To find the biaxial strain in the (100) plane for which the in-plane stress of CuSnH12N2O6 (P-1) is −3.14 GPa (within 0.30 GPa), I ran a series of rev-vdW-DF2 calculations in VASP 6.6.1. Only -3, -1.5, +1.5 and +3 % can be used as settings.

Starting at +3 %, I obtain 2.17 GPa.
At this point the result was too high. It is known that more stretching needs more tensile stress, so the next run used −1.5 % and gave −1.49 GPa.
A linear estimate from the last two points gives about −3.5 %, so I chose the nearest available setting, −3 %. This yields −3.34 GPa.
With −3.34 GPa at −3 %, the target is met after three runs.